# Formation energy among crystals that contain tungsten

Search among 10 crystals that contain tungsten for a formation energy of −0.592 eV/atom, within 0.070 eV/atom. Each formation energy is calculated separately, with PBE+D3(BJ) in VASP.

Earlier calculations give the mean nearest-neighbour distance of each candidate:

```
candidate          mean nearest-neighbour distance (Å)
W3MoSe6S2 (P3m1)                                2.4928
WMo3O8 (P-6m2)                                  2.0395
W2Te3Se (P-6m2)                                 2.6787
WMoTe4 (Pm)                                     2.7385
TaW3Se4S4 (P-6m2)                               2.4865
TiWO4 (P-6m2)                                   2.0253
Nb2W2TeSe7 (Pm)                                 2.5625
TiW3Se6S2 (Pm)                                  2.4683
TiWMo2Te2Se6 (Cm)                               2.5597
W4SeS7 (Cm)                                     2.4168
```

Earlier results for crystals that contain tungsten show a trend. Those with a larger mean nearest-neighbour distance mostly have a higher formation energy. This guides the choice.

For TiWO4, the first candidate, the calculation gives −2.189 eV/atom. The value falls short. The choice moves to a larger mean nearest-neighbour distance: Nb2W2TeSe7, at 2.5625 Å. It gives −0.638 eV/atom. This crystal matches the target −0.592 eV/atom. The search stops after two runs.